# Effect of pressure on the Fermi velocity of NbW (CsCl type)

The aim is to find the pressure at which the Fermi velocity of NbW (CsCl type) reaches 9.224 ×10⁵ m/s, within 0.050 ×10⁵ m/s. This is determined by calculations with LDA in GPAW. The admissible settings for a run are limited to 0, 4, 8 and 16 GPa.

The first run, at 16 GPa, gives 9.877 ×10⁵ m/s. At the limit of the range the value obtained was higher than required. The search therefore moves inward to 8 GPa, for which the calculation gives 9.467 ×10⁵ m/s. The straight line through the two most recent points crosses the target at about 3.3 GPa. A run at 4 GPa, the nearest available setting, gives 9.225 ×10⁵ m/s. As this is within the tolerance of the target value, no further runs were made. The search required three runs.